Among 9 nitrogen interstitials in crystals that contain tungsten, we want the one whose defect formation energy lies within 0.2 eV of 0.8 eV. We calculate the defect formation energy for one candidate at a time with PET-OMAD-S, using UPET 0.3.1. The maximum shifts of a host atom of the candidates, known from earlier calculations, are as follows:

```
candidate	crystal structure	defect	max. shift of a host atom (Å)
W	bcc	N interstitial, cell of 33 atoms	0.3
RuWN2	P3m1	N interstitial, cell of 33 atoms	0.6
WSiGe	I4mm	N interstitial, cell of 28 atoms	0.2
WN	P6_3/mmc	N interstitial, cell of 33 atoms	0.7
W2C	Pbcn	N interstitial, cell of 25 atoms	0.1
WC	WC type	N interstitial, −1.5% biaxial strain in the (0001) plane, cell of 37 atoms	0.6
TiW	P2_1/m	N interstitial, cell of 33 atoms	0.3
WSi2	I4/mmm	N interstitial, cell of 28 atoms	0.2
WMo3N4	P-3m1	N interstitial, cell of 33 atoms	0.5
```

Among nitrogen interstitials in crystals that contain tungsten, a larger maximum shift of a host atom has mostly gone with a higher defect formation energy in earlier results, and this guides which candidate to try next.

Starting with the N interstitial in WSiGe, we obtain 2.0 eV. To bring the value down toward the target, we try a smaller maximum shift of a host atom. The N interstitial in W2C, at 0.1 Å, gives 0.7 eV. This is close enough to the target, and the search among the candidates ends here after two runs.